To find the pressure at which SnC (P6_3mc) has a band gap of 1.08 eV (within 0.03 eV), I did a series of LDA (VWN) runs with FLEUR. For the geometries, I used structures that had been relaxed with PBEsol beforehand. Bear in mind that the only settings available for runs are 0, 4, 8, 12 and 16 GPa.

At 0 GPa, the starting point, the result was 0.91 eV. The opening run took the setting at one limit of the range and fell short. Every remaining candidate therefore lay on one side, and 4 GPa came next, giving 1.07 eV. That falls within the tolerance, so no further runs were needed.